At which pressure does the band gap of TiPbSO2 (P4mm) come to 0.454 eV, within 0.050 eV? We find out with PBE in FLEUR MaX-R8.1. Only a fixed set of settings is available: 0, 5, 10 and 20 GPa.

At 0 GPa the calculation gives 1.089 eV. The first run used a setting at one end of the range and gave a value that is too high. Only settings on one side remain. The next run therefore uses 10 GPa, which gives 0.485 eV. Target met: 10 GPa yields 0.485 eV. This takes two runs.